Our target is a mean nearest-neighbour distance of 2.8039 Å for MgCd2Te3 (P3m1), within 0.0010 Å. We vary the biaxial strain in the (0001) plane and calculate each setting with PBEsol in GPAW. We restrict the search to -1, 0, +1 and +2 %, since these are the only settings at which a run is possible.

The first run, at 0 %, gives 2.7928 Å.

The last value is too low, and stretching a crystal usually moves its atoms apart. So we step to +2 %, where the calculation returns 2.8036 Å. This result meets the target within the tolerance, and the search ends.